Search for a target mean nearest-neighbour distance among crystals of space group Cm

Among 15 crystals of space group Cm, one is sought whose mean nearest-neighbour distance equals 2.712 Å within 0.030 Å. Each candidate is calculated in turn with PBE in CP2K.

The following table gives the known mean atomic mass of every candidate.

```
candidate       mean atomic mass (u)
Al3Ga2As3P2                     50.7
MgCd2Te2Se                      97.2
Si4Ge7Sn3                       69.8
KNaPt4Se3S3                     98.0
TiNbO4                          34.1
Al3In3Sb3As2P                   81.0
LuGa3O6                         48.0
Al3In3Sb2As2P2                  73.4
Zn2Cd3Te2Se2S                   91.3
Si2SnPbC2                       67.7
Al5GaP5N                        31.1
Al6Sb3AsP2                      55.3
ZnSnO2                          54.0
Pb6Te2Se3S                     147.3
Ga2In4As3P3                     76.4
```

The choice is guided by earlier results for crystals of space group Cm, in which a higher mean atomic mass was mostly accompanied by a larger mean nearest-neighbour distance. The first calculation is made for Si4Ge7Sn3 and yields 2.479 Å. Since the result is below the target, a crystal with a higher mean atomic mass is chosen next. This is MgCd2Te2Se, whose mean atomic mass is 97.2 u, and its result is 2.723 Å. This is close enough to the target of 2.712 Å, and the search among the crystals ends here.